One at a time, 13 films with (11-20) faces are calculated with PBE in the unnamed code until one gives an electron affinity of 4.34 eV within 0.10 eV.

Previously calculated values of the band gap for all candidates are collected in the table that follows.

| candidate | crystal structure | film | band gap (eV) |
|---|---|---|---|
| MgZn3O4(11-20) | P3m1 | 6.6 Å | 1.776 |
| AlIn4Sb3As2(11-20) | R3m | 6.8 Å | 0.355 |
| MgCdTe2(11-20) | R3m | 13.9 Å | 1.676 |
| Al4Ga6Sb5P5(11-20) | – | 9 Å, P at the surface | 0.493 |
| Y2O3(11-20) | P-3m1 | 11.0 Å | 2.763 |
| InN(11-20) | wurtzite | 7.2 Å | 0.531 |
| GeSn(11-20) | R-3m | 8.8 Å, H-capped | 0.230 |
| AlN(11-20) | P6_3/mmc | 8.3 Å | 1.978 |
| Pb4TeSeS2(11-20) | R3m | 6.6 Å | 0.725 |
| ScInN2(11-20) | P3m1 | 7.1 Å | 1.320 |
| AlGaCu2O4(11-20) | P-3m1 | 7.4 Å | 0.872 |
| Zn2SeS(11-20) | P3m1 | 9.9 Å | 2.092 |
| CaClF(11-20) | P6_3/mmc | 9.8 Å | 4.951 |

Within films with (11-20) faces, previous results link a larger band gap mostly to a smaller electron affinity. The next candidate is chosen with this in mind.

Starting with AlN(11-20) yields 2.77 eV. Since the value is too low, GeSn(11-20) is tried next, having a smaller band gap of 0.230 eV. It yields 4.29 eV. With this, the crystal sought is found after two runs.